Among 10 point defects in crystals that contain indium, the question is which has a change in volume per atom of 1.58 %, within 0.10 %. To answer it, candidates are calculated in turn with PBE+D3(BJ) in VASP.

Earlier calculations give the distance to the site's neighbours for every candidate, as listed below.

<table>
<tr><th>candidate</th><th>crystal structure</th><th>defect</th><th>mean distance to neighbours (Å)</th></tr>
<tr><td>In4Se3S</td><td>P3m1</td><td>As-doped, cell of 32 atoms</td><td>2.61</td></tr>
<tr><td>Ga3InS4</td><td>P3m1</td><td>Sb-doped, cell of 32 atoms</td><td>2.83</td></tr>
<tr><td>Ga3InSe2S2</td><td>P3m1</td><td>Si-doped, cell of 32 atoms</td><td>2.39</td></tr>
<tr><td>GaInSe2</td><td>P-3m1</td><td>Zn-doped, −1.2% biaxial strain in the (0001) plane, cell of 32 atoms</td><td>2.50</td></tr>
<tr><td>Ga2InSe3</td><td>P3m1</td><td>S-doped, cell of 36 atoms</td><td>2.39</td></tr>
<tr><td>Ga6In6TeSe9S2</td><td>P31m</td><td>Sb-doped, cell of 24 atoms</td><td>2.76</td></tr>
<tr><td>InSbTe3</td><td>R3m</td><td>16.7% Br</td><td>3.04</td></tr>
<tr><td>In2SeS</td><td>R3m</td><td>As-doped, cell of 32 atoms</td><td>2.60</td></tr>
<tr><td>Ga3InTe4</td><td>P3m1</td><td>Bi-doped, cell of 32 atoms</td><td>2.89</td></tr>
<tr><td>In3Ag7</td><td>P3m1</td><td>16.7% Sn</td><td>3.03</td></tr>
</table>

Earlier data on point defects in crystals that contain indium show a tendency that helps here. Those with a larger distance to the site's neighbours mostly also have a larger change in volume per atom, and the next candidate is chosen accordingly.

First calculated is Bi-doped Ga3InTe4, and the result is -0.36 %. Since the result lies below the target, we turn to a crystal with a larger distance to the site's neighbours. This is InSbTe3 with 16.7% Br, at 3.04 Å, and it gives 2.04 %. The last two points, on a straight line, reach the target at a distance to the site's neighbours near 3.01 Å. The nearest candidate still untried is In3Ag7 with 16.7% Sn (3.03 Å), which gives 0.38 %. No crystal was found. Taken together, the computed values and the search rule indicate that the wanted distance to the site's neighbours lies between 3.03 Å and 3.04 Å. None of the candidates not yet computed falls there. Of the crystals computed, InSbTe3 with 16.7% Br came closest, with 2.04 %.